This memo records a search for the pressure at which Si3P4 (P6_3/m) reaches a lattice parameter c of 3.656 Å, give or take 0.001 Å. All runs use PBE+D3 in GPAW 26.7.0. For this check, calculations are possible at 0, 0.5, 1, 1.5 and 2 GPa only, and I cannot add intermediate settings.

My first setting was 0 GPa, which gives 3.670 Å. The value so far is too high. Since pressure usually shortens the lattice parameters, I moved to 1 GPa, which gave 3.656 Å. This value is acceptable, and I stopped the search.